For GaSe (R3m), which pressure gives a lattice parameter c of 22.41 Å? Within 0.07 Å is close enough. Calculations with vdW-DF3-opt1 in Quantum ESPRESSO will tell. Runs are only possible at 0, 1.5, 3 and 4.5 GPa.

At 0 GPa, the starting point, the value is 23.76 Å. The result so far is too high. Physics gives a guide here: pressure usually shortens the lattice parameters. Following it, we choose 1.5 GPa and obtain 23.12 Å. From the last two runs, a linear estimate gives roughly 3.2 GPa. The closest setting we can use is 3 GPa. There the value is 22.73 Å. A straight line through the last two runs reaches the target at about 4.2 GPa. The nearest setting available is 4.5 GPa. It gives 22.45 Å. The result falls within the tolerance. No further runs are needed.